The target is a band gap of 0.85 eV ± 0.01 eV for AuTeI (P2_1/c). The required biaxial strain in the (010) plane is found from LDA runs in GPAW 26.7.0. Before these calculations, each structure was relaxed with PBE+D3(BJ). The accessible settings are restricted to -3, -1.5, 0, +1.5 and +3 %.

The run at 0 % returns 0.74 eV.

The result lies below the target. To find the direction, we calculate at -3 % and obtain 0.49 eV.

The linear estimate is about +1.3 %. Its nearest available setting, +1.5 %, returns 0.85 eV.

This satisfies the tolerance, and the search is complete after three runs.